Finding a crystal with a given longitudinal speed of sound among crystals of three elements

The target is a longitudinal speed of sound of 4.8 km/s, within 0.2 km/s. The candidates are 13 crystals of three elements. Each is calculated in turn with SevenNet-l3i5 in SevenNet.

From earlier calculations we have the following mean nearest-neighbour distances.

```
candidate,structure,mean nearest-neighbour distance (Å)
La3YO,Pm-3m,2.817
HfWO5,Cc,1.901
Ag2ClF,P4/mmm,2.577
CaSn2Pb,P4/mmm,3.427
Ga4P3N,P-43m,2.178
Hf2TiC3,Immm,2.249
Ga2SbP,P-4m2,2.484
PdPt3Ge4,Pm,2.514
Sc3AlO6,R32,1.995
Hf2Sn3O10,R-3m,2.187
NiIrGe,P4/nmm,2.380
Ta2Nb3P5,C2/m,2.495
Al5GaN6,R3,1.905
```

We limit the rule to crystals of three elements. For these, earlier results show that a larger mean nearest-neighbour distance mostly means a lower longitudinal speed of sound. The next candidate is chosen accordingly.

The first calculation is for Ag2ClF. It yields 3.0 km/s.

The result lies below the target. So we move to a smaller mean nearest-neighbour distance. Hf2Sn3O10, with 2.187 Å, gives 5.2 km/s.

A straight line through the last two results puts the target at a mean nearest-neighbour distance of about 2.258 Å. Among those left, Hf2TiC3 comes nearest, at 2.249 Å. It gives 6.8 km/s.

The value for Hf2TiC3 moved further from the target. The tendency with mean nearest-neighbour distance does not hold here. The search proceeds. Being above the target, this result points to a crystal with a larger mean nearest-neighbour distance. PdPt3Ge4, whose mean nearest-neighbour distance is 2.514 Å, gives 3.7 km/s.

Draw a straight line through the last two points. It meets the target near a mean nearest-neighbour distance of 2.420 Å. NiIrGe is closest, at 2.380 Å, and yields 4.8 km/s.

This crystal fits. The search is complete after five runs.